# Determination of the biaxial strain in the (0001) plane yielding a specified minimum direct gap for LaYO3 (P-3m1)

The question is at which biaxial strain in the (0001) plane the minimum direct gap of LaYO3 (P-3m1) comes to 3.865 eV, within 0.006 eV. It was answered by calculations with LDA using Quantum ESPRESSO 7.5. Only the values -1.6, -0.8, 0, +0.8 and +1.6 % can be sampled in the calculations.

A first run was made at 0 % and gave 3.803 eV. As the value was too low and the direction of change was not yet known, a second run was made at −0.8 %. It gave 3.835 eV. A straight line through the last two runs reaches the target at about −1.55 %. The nearest available setting, −1.6 %, gave 3.869 eV. The value agrees with the target of 3.865 eV within the tolerance, and the search was therefore stopped after three runs.